Using PBE+U in VASP, we calculate the formation energy of 12 crystals that contain aluminium one by one until one reaches −2.717 eV/atom within 0.100 eV/atom. For guidance, the table gives the mean atomic mass of every candidate, already known.

| candidate | structure | mean atomic mass (u) |
|---|---|---|
| Ba3VAlO6 | C2/c | 53.26 |
| ScMn4AlO7 | P6_3/mmc | 31.05 |
| ScMnAl2O6 | Pc | 24.99 |
| Gd2AlNi7P3 | I-4m2 | 65.02 |
| MnAl2O4 | spinel | 24.70 |
| GdAlAu | Pnma | 127.07 |
| SmEuAl2 | Pbcm | 89.07 |
| SrAl2Fe2O7 | C2/c | 30.44 |
| Sr3CrAlO6 | R-3c | 39.80 |
| GdAl9Ni | P6_3/mmc | 41.71 |
| Gd2Al3Co | P6_3/mmc | 75.73 |
| Eu3AlP3 | Cmce | 82.25 |

Earlier results show that for crystals that contain aluminium the mean atomic mass and the formation energy mostly rise together: a higher mean atomic mass, a higher formation energy. The choice follows this rule.

1. Starting with SmEuAl2, we obtain a formation energy of −0.293 eV/atom.
2. This is too high, so next is a crystal with a lower mean atomic mass: ScMnAl2O6, with 24.99 u. It gives −3.118 eV/atom.
3. The last two results, joined by a straight line, point to a mean atomic mass near 34.09 u. Among those left, ScMn4AlO7 at 31.05 u is closest, and it gives −2.590 eV/atom.
4. Above target. The next candidate, SrAl2Fe2O7, has a lower mean atomic mass of 30.44 u and gives −2.703 eV/atom.

At −2.703 eV/atom, SrAl2Fe2O7 meets the target after four runs.